# The biaxial strain in the (001) plane required for a given density of Y2C3 (I-43d)

This entry determines the biaxial strain in the (001) plane at which Y2C3 (I-43d) attains a density of 5.207 g/cm³, within a tolerance of 0.009 g/cm³. The calculations use PBEsol and were run in Quantum ESPRESSO 7.5. Only the settings 0, +0.75, +1.5 and +2.25 % are accessible to calculation.

The initial run is made at 0 %. It gives 5.263 g/cm³. At this stage the result is too high. It is known that stretching a crystal usually lowers its density, and the search therefore moves to +0.75 %, where the value is 5.203 g/cm³. This value lies within the tolerance, so no further runs are needed. If one interpolates between the runs, the setting for exactly 5.207 g/cm³ is about +0.700 %.